Searching among crystals of four elements for a given transverse speed of sound

The task is to find which of 11 crystals of four elements has a transverse speed of sound of 1.40 km/s, within 0.10 km/s. The transverse speed of sound is calculated with PET-OMAD-S in UPET 0.3.1, one candidate at a time. For each candidate, the mean nearest-neighbour distance is already known from previous calculations, and the table below gathers them.

| candidate | structure | mean nearest-neighbour distance (Å) |
|---|---|---|
| Y3Sc2InP6 | P3m1 | 2.71 |
| CaAlSiH | P3m1 | 2.09 |
| Sr3Ca3Au2Hg2 | Amm2 | 3.16 |
| Ta5NbC3N3 | Amm2 | 2.10 |
| Mg2CdHgTe4 | P3m1 | 2.80 |
| ZrHfTi2N4 | Cmmm | 2.18 |
| HfTlIrRu | F-43m | 2.79 |
| Mg2VInO6 | Cc | 1.90 |
| YScIn2N4 | Cm | 2.28 |
| GeSnSeS | R3m | 2.72 |
| AlB2SbP2 | P3m1 | 2.11 |

For crystals of four elements, previous results indicate that the mean nearest-neighbour distance and the transverse speed of sound tend to move in opposite directions, those with a larger mean nearest-neighbour distance mostly having a lower transverse speed of sound. We use this to pick candidates.

We begin with AlB2SbP2 and obtain 3.98 km/s.

To bring the value down, we move to a larger mean nearest-neighbour distance and take Sr3Ca3Au2Hg2, at 3.16 Å. The calculation gives 1.45 km/s.

The result meets the target of 1.40 km/s within the tolerance, and this crystal is the one sought.